Selecting from crystals of space group P4/mbm that contain germanium by target density

Target: a density of 6.445 g/cm³, within 0.200 g/cm³, among 10 crystals of space group P4/mbm that contain germanium. Each candidate is calculated in turn using PBE in VASP. Known values of mean atomic mass for all candidates are as follows.

```
candidate  mean atomic mass (u)
Ge2Sn3                   100.28
Lu2AgGe2                 120.61
Zn3Ge2                    68.28
Gd2MgGe2                  96.81
Li3Ge2                    33.22
Y2AgGe2                   86.19
Gd2AgGe2                 113.53
CsGeI3                   117.25
Al3Ge2                    45.24
Ga3Ge2                    70.89
```

Earlier results for crystals of space group P4/mbm that contain germanium show that those with a higher mean atomic mass mostly have a higher density, which guides the choice.

First comes Ga3Ge2. Its density is 5.962 g/cm³. The result falls short, so a higher mean atomic mass is tried: Y2AgGe2, at 86.19 u, gives 6.533 g/cm³. That matches the target of 6.445 g/cm³ within the tolerance, so this is the crystal looked for, found after two runs.